# Determination of the biaxial strain in the (0001) plane yielding a specified birefringence for Ga2O3 (R-3c)

Calculations with PBEsol in the unnamed code were used to find the biaxial strain in the (0001) plane at which Ga2O3 (R-3c) attains a birefringence of -0.0455, within 0.0030. Only the values -2.4, -1.2, 0, +1.2 and +2.4 % can be sampled in the calculations.

A first run was made at +2.4 % and gave -0.0577.

Since the first run, at the outermost setting, gave too low a value, only one direction was left open. Accordingly, 0 % was examined next, and -0.0312 was obtained.

A straight line through the last two runs reaches the target at about +1.3 %. The nearest available setting, +1.2 %, gave -0.0455.

The target of -0.0455 was thus met within the tolerance, and no further runs were made.